The task: find the biaxial strain in the (0001) plane at which MoSn2 (P6_222) has a density of 9.659 g/cm³, give or take 0.020 g/cm³. Calculations with PBEsol, run in the unnamed code, will answer it. You cannot pick any value you like here. Runs are possible at -1.6, -0.8, 0, +0.8 and +1.6 %, and at no other settings.

The first calculation, at +1.6 %, gives 9.440 g/cm³. So far the value is too low. Since stretching a crystal usually lowers its density, the next setting should lie on the side this points to, so we try +0.8 %. It gives 9.544 g/cm³. Using a straight line through the two latest results, the estimate is about -0.08 %. The closest setting we can use is 0 %, and it yields 9.649 g/cm³. That is within the tolerance of the target, so the search is finished.